Which of 13 crystals that contain lead has a band gap of 3.20 eV, within 0.10 eV? I calculate the band gap candidate by candidate with HSE06@PBE in GPAW 26.7.0. The geometries had been relaxed with r2SCAN before I ran these calculations.

The table lists the known mean atomic mass of each candidate.

\begin{tabular}{lr}
\hline
candidate & mean atomic mass (u) \\
\hline
CdPb3Se4 (C2/m) & 131.2 \\
GePbTeS (R3m) & 109.9 \\
PbSe2O5 (P2\_1/c) & 55.6 \\
Zn2Pb2Se3S (Pm) & 101.8 \\
Pb4TeSe2S (C2/m) & 143.3 \\
Zn2Pb2SeS3 (P3m1) & 90.0 \\
Cs4Cd3PbBr12 (Im-3m) & 101.7 \\
Zn5PbTe6 (P3m1) & 108.3 \\
Ga2PbTe4 (Cccm) & 122.4 \\
Cd3Pb3SeS5 (P3m1) & 99.8 \\
NaHfNbPbO6 (F-43m) & 59.8 \\
ZrHfPb2O6 (P4mm) & 78.0 \\
CsKPbH6O6 (R3) & 32.1 \\
\hline
\end{tabular}

I guide the choice by a trend seen in earlier results for crystals that contain lead: those with a higher mean atomic mass mostly have a smaller band gap.

Run 1: CdPb3Se4, with a band gap of 1.24 eV. The last value is too low. I continue with ZrHfPb2O6, whose mean atomic mass of 78.0 u is lower, and get 3.26 eV. With this crystal the target is met, and I end the search after two runs.